The task is to find the biaxial strain in the (0001) plane at which TiSe2 (CdI2 type) has a volume per atom of 21.898 Å³, to within 0.050 Å³. Calculations with rev-vdW-DF2, run in VASP 6.6.1, are used for this. Runs can be carried out at -1.6, -0.8, 0, +0.8 and +1.6 %, and at no other setting.

Starting at 0 %, the calculation gives 21.395 Å³.
The current value is too low, and stretching a crystal usually gives it more volume. Accordingly, +0.8 % is chosen next. It gives 21.642 Å³.
A straight line through the last two runs reaches the target at about +1.63 %. The nearest available setting is +1.6 %, which gives 21.892 Å³.
This meets the target of 21.898 Å³ within the tolerance. The search is complete.